# Finding the strain along [110] under uniaxial stress that gives SiC (zinc blende) the transverse strain we want

At what strain along [110] under uniaxial stress does the transverse strain of SiC (zinc blende) reach -0.14 %, to within 0.03 %? In this example we answer that question with r2SCAN calculations in GPAW 26.7.0. Only the following settings are available for the runs: -2, -1, +1 and +2 %.

The first run, at +2 %, gives -0.29 %. So far the value is too low. Since a crystal that is stretched in one direction usually shrinks across it, the next setting to try is -1 %, which gives 0.14 %. Fitting a straight line to the last two runs puts the target at about +1.0 %. Running at the nearest available setting, +1 %, we obtain -0.14 %. That meets the target: at +1 % the value is -0.14 %.